Which of 9 point defects in crystals that contain bismuth has a defect formation energy of 2.073 eV, within 0.080 eV? To answer this, PBE+D3(BJ) calculations in GPAW were run for one candidate at a time.

Values of maximum shift of a host atom for all candidates were available from earlier calculations and are tabulated below.

| candidate | crystal structure | defect | max. shift of a host atom (Å) |
|---|---|---|---|
| CuBiSCl2 | Cmcm | Bi-on-S antisite, cell of 30 atoms | 0.8 |
| Bi4Se3 | R-3m | Bi vacancy (next to 6 Se), cell of 27 atoms | 0.2 |
| BiSCl | Pnma | S vacancy, cell of 23 atoms | 0.5 |
| BiSI | Pnma | Bi-on-S antisite, cell of 24 atoms | 0.3 |
| BiSbS3 | Cm | S vacancy (next to 2 Sb), cell of 29 atoms | 0.1 |
| Bi4Sb2Te5Se | P3m1 | Te-on-Bi antisite (site 3 of 4), cell of 36 atoms | 0.1 |
| BiSe | P-3m1 | Bi-on-Se antisite (site 3 of 3), cell of 36 atoms | 0.1 |
| Bi6TeSe5 | P3m1 | Se-on-Bi antisite (site 1 of 6), cell of 36 atoms | 0.1 |
| BiSeI | Pnma | Se interstitial, cell of 25 atoms | 0.7 |

Earlier data on point defects in crystals that contain bismuth linked a larger maximum shift of a host atom with a higher defect formation energy in most cases. This relation, limited to point defects in crystals that contain bismuth, directed the search. The first candidate was the Te-on-Bi antisite in Bi4Sb2Te5Se, with a calculated defect formation energy of 1.306 eV. Too low. A larger maximum shift of a host atom was sought, and the Bi-on-S antisite in BiSI, at 0.3 Å, gave 2.075 eV. The match was found here, after two runs.